Matching a wanted mean nearest-neighbour distance within crystals that contain chlorine

We search 9 crystals that contain chlorine for a mean nearest-neighbour distance of 2.35 Å, within 0.01 Å, calculating one candidate at a time with PBE+D3(BJ) in VASP.

The candidates and their known mean atomic masses are as follows.

```
candidate,structure,mean atomic mass (u)
BiSeCl,Pnma,107.80
GaAuCl4,Cmmm,68.08
NbSbAs2Cl2,P-6m2,72.57
Hg2PCl,R3m,116.90
TiNiCl6,R3,39.91
TiAsCl,P3m1,52.75
CaMgBr2Cl2,Cm,49.18
Mg2ZnCdCl8,P-1,42.50
Hg2AsCl,R3m,127.89
```

For crystals that contain chlorine, previous calculations show a trend: the mean atomic mass and the mean nearest-neighbour distance mostly rise together. A higher mean atomic mass therefore suggests a larger mean nearest-neighbour distance.

For TiAsCl, calculated first, the result is 2.50 Å.

Since the value exceeds the target, TiNiCl6 follows, with a lower mean atomic mass of 39.91 u. It yields 2.35 Å.

That settles the search: this crystal is the one wanted.